Adjusting the biaxial strain in the (001) plane to set the mean nearest-neighbour distance of SiGe (Pmm2)

We seek the biaxial strain in the (001) plane at which SiGe (Pmm2) has a mean nearest-neighbour distance of 2.4161 Å, to within 0.0010 Å, and determine it with PBE calculations in VASP 6.6.1. Only a discrete set of settings can be examined here, namely 0, +0.8, +1.6 and +2.4 %.

The search starts at 0 %, where the calculation gives 2.3993 Å. The value so far is too low. Since stretching a crystal usually moves its atoms apart, the next setting lies on the side that corrects this, and it is +0.8 %. It gives 2.4077 Å. A straight line through the last two points meets the target at about +1.60 %. The nearest available setting, +1.6 %, yields 2.4159 Å. At +1.6 % we obtain 2.4159 Å, which meets the target of 2.4161 Å. The search took three runs.

All runs discussed so far are collected in the following table, in the order in which they were carried out.

```
strain (%)  mean nearest-neighbour distance (Å)
0                                        2.3993
0.8                                      2.4077
1.6                                      2.4159
```